Using PBE in the unnamed plane-wave code, we calculate the volume per atom of Fe3CoB2 (Fmm2) at several values of the strain along [010] under uniaxial stress until it reaches 8.89 Å³, within 0.01 Å³. Here the available settings are 0, +0.8, +1.6 and +2.4 %, and results exist for no others.

A first calculation at +2.4 % yields 9.00 Å³. The result up to now is too high. It is known that stretching a crystal usually gives it more volume, so the setting should be changed in that sense, and we therefore try +0.8 %, obtaining 8.92 Å³.

The linear estimate from the last two runs is about +0.20 %, so the next run is at the nearest available setting, 0 %. It gives 8.89 Å³. With this result inside the tolerance, the search is finished.